Selecting by effective hole mass from a set of crystals that contain aluminium

Among 12 crystals that contain aluminium, one with an effective hole mass of 0.9 mₑ, within 0.1 mₑ, is to be found. Candidates are calculated one by one with PBE in Quantum ESPRESSO. From earlier calculations we already know the minimum direct gap of every candidate. These values are collected in the following table.

```json
[
  {"candidate": "Sc5AlN6 (P31m)", "minimum direct gap (eV)": 0.767},
  {"candidate": "AlGa3In2N6 (P3m1)", "minimum direct gap (eV)": 0.532},
  {"candidate": "Sc4AlInN6 (C2)", "minimum direct gap (eV)": 1.754},
  {"candidate": "Ba2NbAlO6 (Fm-3m)", "minimum direct gap (eV)": 3.022},
  {"candidate": "La2LuAlO6 (R-3)", "minimum direct gap (eV)": 4.386},
  {"candidate": "Al4N3F3 (C2)", "minimum direct gap (eV)": 3.053},
  {"candidate": "AlGa5N6 (R3)", "minimum direct gap (eV)": 2.099},
  {"candidate": "BaZrAl2O6 (P4/mmm)", "minimum direct gap (eV)": 2.131},
  {"candidate": "Al3Ga3AsP5 (P1)", "minimum direct gap (eV)": 1.633},
  {"candidate": "AlGa4P5 (I-4)", "minimum direct gap (eV)": 1.877},
  {"candidate": "YAl2BN4 (P3m1)", "minimum direct gap (eV)": 2.110},
  {"candidate": "Sc2Al2InN5 (C2/m)", "minimum direct gap (eV)": 1.633}
]
```

Among crystals that contain aluminium, a larger minimum direct gap mostly goes with a larger effective hole mass, according to earlier results. This helps us choose the next candidate.

1. Our first choice is Sc5AlN6, which gives 0.4 mₑ.
2. We are below the target, so we move to Al3Ga3AsP5, with a larger minimum direct gap of 1.633 eV. Its result is 0.3 mₑ.
3. This goes against our rule of thumb: Al3Ga3AsP5 lies further from the target. Clearly the minimum direct gap does not decide everything, and the search goes on. We are below the target, so we move to Al4N3F3, with a larger minimum direct gap of 3.053 eV. Its result is 2.0 mₑ.
4. From a straight line through the last two results we estimate a minimum direct gap of 2.134 eV. The nearest candidate left is BaZrAl2O6, with 2.131 eV, giving 0.8 mₑ.

Since this crystal meets the target, the search is finished after four runs.